Which of these 12 crystals of space group Cm has a band gap of 3.1 eV, within 0.2 eV? We calculate the band gap one candidate at a time with B3LYP in VASP. The atoms sit where a prior r2SCAN relaxation put them.

Here is the mean atomic mass of every candidate, which we know beforehand.

| candidate | mean atomic mass (u) |
|---|---|
| AlIn4AsP4 | 68.51 |
| Mg3Sc2Al3InO12 | 26.22 |
| ScAlN2 | 24.99 |
| In2AsP | 83.88 |
| ScGaN2 | 35.67 |
| Al5InAs3P3 | 47.28 |
| Ga6Sb5As | 91.84 |
| Ga2In4As3P3 | 76.37 |
| ScInN2 | 46.95 |
| Sc2AlGaO6 | 28.26 |
| YScGa4N6 | 41.40 |
| HfTi2VO8 | 37.76 |

Earlier results for crystals of space group Cm show that those with a higher mean atomic mass mostly have a smaller band gap. We use this to choose the next candidate.

The first candidate is ScInN2, and its band gap comes out as 2.5 eV. Below the target, so a lower mean atomic mass is next: HfTi2VO8 with 37.76 u. Result: 3.0 eV. That matches the target 3.1 eV within the tolerance, so this is the crystal we wanted.